This study searches among 13 crystals that contain carbon for one with a minimum direct gap of 2.340 eV, to within 0.200 eV, calculating candidates one by one with LDA in VASP 6.6.1. The geometries of the crystals come from an earlier relaxation with PBE. The table below gives the known mean atomic mass of every candidate.

<table>
<tr><th>candidate</th><th>structure</th><th>mean atomic mass (u)</th></tr>
<tr><td>GeSiC2</td><td>R3m</td><td>31</td></tr>
<tr><td>HfC</td><td>P6_3mc</td><td>95</td></tr>
<tr><td>KCaCO3F</td><td>P-6m2</td><td>23</td></tr>
<tr><td>SnCO4</td><td>P2_1</td><td>32</td></tr>
<tr><td>MgCO3</td><td>R-3c</td><td>17</td></tr>
<tr><td>SiC7</td><td>P-43m</td><td>14</td></tr>
<tr><td>KYC4</td><td>C2/m</td><td>29</td></tr>
<tr><td>CO2</td><td>P4_12_12</td><td>15</td></tr>
<tr><td>Al2CS</td><td>P3m1</td><td>25</td></tr>
<tr><td>Mg4CBr4</td><td>I4/mmm</td><td>48</td></tr>
<tr><td>SiC</td><td>P3m1</td><td>20</td></tr>
<tr><td>SiC</td><td>R-3m</td><td>20</td></tr>
<tr><td>Si3GeC2</td><td>C222_1</td><td>30</td></tr>
</table>

The search is guided by a trend seen in earlier results for crystals that contain carbon, where a higher mean atomic mass mostly comes with a smaller minimum direct gap.

For Si3GeC2, the first candidate, the result is 0.292 eV. Since the last result is too low, CO2 is chosen next for its lower mean atomic mass of 15 u. The calculation gives 6.536 eV. A straight line through the last two results puts the target at a mean atomic mass of about 25 u. Of the candidates left, Al2CS (25 u) comes nearest, and it gave 2.150 eV. The value of 2.150 eV for Al2CS satisfies the target of 2.340 eV, and the search is complete after three runs.